The aim is to find the share of S replaced by Te at which PtS2 (CdI2 type) has a mean nearest-neighbour distance of 2.4506 Å, within 0.0200 Å. Each run is an r2SCAN+D3(BJ) calculation in VASP. The search is limited to the settings 0, 25, 62.5, 87.5 and 100 %, since runs are possible there and nowhere else.

The first setting is 87.5 %, and it gives 2.6161 Å. The value lies above the target. Since the direction is not yet known, a second run follows at 62.5 %. It gives 2.5514 Å.

Drawing a straight line through the last two results puts the target near 24 %. The next run is at 25 %, the nearest setting available, and gives 2.4368 Å. This is within the tolerance. The search is complete.